You wanted to know at which strain along [010] under uniaxial stress AlGaIn2SbAs3 (Pmm2) has a transverse strain of 0.3 %, to within 0.1 %. I ran PBEsol in VASP 6.6.1 at several settings to find out. Runs are possible at -2, -1, +1 and +2 % and at no setting in between.

The first run, at −2 %, gave 0.6 %. With the current value too high, and given that a crystal that is stretched in one direction usually shrinks across it, the sensible next step was −1 %. It produced 0.3 %. That was close enough, so the search ended after two runs.